A longitudinal speed of sound of 3.22 km/s, within 0.10 km/s, is the target for a search among 9 crystals that contain lutetium. Each candidate is calculated in turn with PBE in GPAW.

Each candidate is listed below with its known mean atomic mass.

<table>
<tr><th>candidate</th><th>structure</th><th>mean atomic mass (u)</th></tr>
<tr><td>LuAu</td><td>CsCl type</td><td>186</td></tr>
<tr><td>Lu3TiH8</td><td>Pm-3m</td><td>48</td></tr>
<tr><td>LuH2</td><td>fluorite</td><td>59</td></tr>
<tr><td>LuYP2O8</td><td>I-4m2</td><td>38</td></tr>
<tr><td>LuScP2O8</td><td>I-4m2</td><td>34</td></tr>
<tr><td>LuTi3H8</td><td>Pm-3m</td><td>27</td></tr>
<tr><td>LuMgZn2</td><td>Heusler</td><td>83</td></tr>
<tr><td>Lu2ZnS4</td><td>spinel</td><td>78</td></tr>
<tr><td>LuZnAlPd</td><td>F-43m</td><td>93</td></tr>
</table>

A trend is known from earlier results for crystals that contain lutetium: a higher mean atomic mass mostly goes with a lower longitudinal speed of sound. It is applied here to guide the choice.

The longitudinal speed of sound of LuScP2O8, taken first, comes out as 6.90 km/s. A higher mean atomic mass is sought because the last value is too high. The candidate LuAu (186 u) is taken and gives 3.24 km/s. This result is close enough to 3.22 km/s, and the crystal is taken as the one sought. In total, two runs were made.